Volume per atom of MgCo2O4 (Pmmn) as a function of biaxial strain in the (100) plane

The aim is to find the biaxial strain in the (100) plane at which MgCo2O4 (Pmmn) has a volume per atom of 9.46 Å³ within 0.02 Å³, using r2SCAN calculations in the unnamed code. Runs are available only at -3.6, -2.4, -1.2 and 0 %.

At -1.2 %, the starting point, the result is 9.30 Å³.

Because stretching a crystal usually gives it more volume, a value that is too low calls for a move toward 0 %. That run gives 9.47 Å³. This is within the tolerance, and the search ends.